Which biaxial strain in the (0001) plane gives WN (P6_3/mmc) a volume per atom of 9.63 Å³? A deviation of up to 0.03 Å³ is accepted. The volume per atom is calculated with PET-OMat-S in UPET. Only -4.5, -3, -1.5 and 0 % are open to calculation.

We start at −3 % and get 9.85 Å³.
The value so far is too high. Since stretching a crystal usually gives it more volume, the next setting is −4.5 %. It gives 9.63 Å³.
The target is 9.63 Å³, and this result lies within the tolerance. We stop here.